This search covers 10 crystals that contain sulfur, and the aim is a band gap of 0.628 eV within 0.100 eV. Candidates are calculated one by one with PBE in VASP. Listed below is the formation energy of every candidate, as obtained in earlier calculations.

| candidate | formation energy (eV/atom) |
|---|---|
| Mg4SO3 (Pm-3m) | −2.0827 |
| Mg3Zn2CdS6 (P3m1) | −1.0656 |
| Pd4S5F3 (Imm2) | −0.3347 |
| NaBiSeS (Pmn2_1) | −0.5771 |
| ZrHf2SnS8 (R3m) | −0.9612 |
| SrCuBiS3 (Cmcm) | −0.8972 |
| Pd4Te7S (R3) | −0.2555 |
| ScAl2GaS6 (R3) | −1.0737 |
| Li6S2ICl (P4/mmm) | −1.3266 |
| Pb4Te2SeS (C2) | −0.4528 |

The choice draws on earlier results for crystals that contain sulfur: those with a higher formation energy mostly show a smaller band gap.

The first candidate is ScAl2GaS6, with a band gap of 1.702 eV. Since the result is above the target, the next candidate has a higher formation energy. The choice is NaBiSeS (−0.5771 eV/atom), which gives 0.922 eV. Drawing a straight line through the two latest results gives a formation energy of about −0.3899 eV/atom. Among the remaining crystals, Pd4S5F3 (−0.3347 eV/atom) is nearest, with a result of 0.000 eV. Linear estimation from the last two results suggests a formation energy of about −0.4998 eV/atom. With −0.4528 eV/atom, Pb4Te2SeS is the nearest candidate left. It yields 0.600 eV. Here the search stops, since this crystal meets the target within the tolerance.